### Among crystals that contain boron, one crystal with the wanted band gap

This search covers 12 crystals that contain boron. The target is a band gap of 0.84 eV, within 0.20 eV, calculated with HSE06@PBE in GPAW 26.7.0 for one candidate at a time. Before these calculations, the structures were relaxed with PBEsol, which is not the method used here. The mean atomic mass is already known for each candidate and is listed below.

```
candidate	mean atomic mass (u)
Al2BSb3 (I-4m2)	72
GaBSO2 (Ima2)	29
Al2BAsN4 (Cm)	24
LiBF4 (P-43m)	16
YBO3 (cubic perovskite)	30
In5BP6 (Cm)	64
B4Sb3P (P-43m)	55
AlGa2In2BAs6 (Cm)	71
Sr2MgB2S6 (C2/m)	38
BaAl2B2O7 (R32)	27
BSbO4 (I4_1/amd)	33
AlB2N3 (Cmc2_1)	15
```

For crystals that contain boron, previous results indicate that the band gap is mostly smaller where the mean atomic mass is higher. Candidates are chosen accordingly. The first candidate is GaBSO2, whose band gap comes out as 2.68 eV. This is too high, so a crystal with a higher mean atomic mass is taken next: Sr2MgB2S6, whose mean atomic mass is 38 u. It gives 2.61 eV. Since the result is too high, B4Sb3P is chosen next for its higher mean atomic mass of 55 u. The result is 1.33 eV. A straight line through the last two results puts the target at a mean atomic mass of about 62 u. Of the candidates left, In5BP6 comes nearest (64 u), and it gives 1.26 eV. The result exceeds the target, so the search turns to a higher mean atomic mass. With AlGa2In2BAs6, whose mean atomic mass is 71 u, the value is 0.97 eV. This crystal fulfils the requirement. No further candidates are examined.